This section determines the biaxial strain in the (001) plane at which NiRu3 (Pmm2) attains a Fermi velocity of 3.44 ×10⁵ m/s, with a tolerance of 0.01 ×10⁵ m/s. All runs use WC in FLEUR. Before these calculations, the structures were relaxed with r2SCAN. Runs are possible at -1.5, -0.75, 0, +0.75 and +1.5 % and at no other setting.

At +0.75 %, the calculation yields 3.52 ×10⁵ m/s. This is too high. One run does not show which way to go, so a second run follows at 0 %. It gives 3.49 ×10⁵ m/s. The last two runs define a straight line. It meets the target at roughly -1.25 %, so the next run is at -1.5 %. The value is 3.38 ×10⁵ m/s. By a linear estimate, the target lies at about -0.68 %. The closest setting we can use is -0.75 %, which gives 3.44 ×10⁵ m/s. The result falls within the tolerance around the target. The search is complete after four runs.

All of these runs are collected in the following table. They appear in the order in which they were carried out.

```json
[
  {"strain (%)": 0.75, "mean Fermi velocity (×10⁵ m/s)": 3.52},
  {"strain (%)": 0, "mean Fermi velocity (×10⁵ m/s)": 3.49},
  {"strain (%)": -1.5, "mean Fermi velocity (×10⁵ m/s)": 3.38},
  {"strain (%)": -0.75, "mean Fermi velocity (×10⁵ m/s)": 3.44}
]
```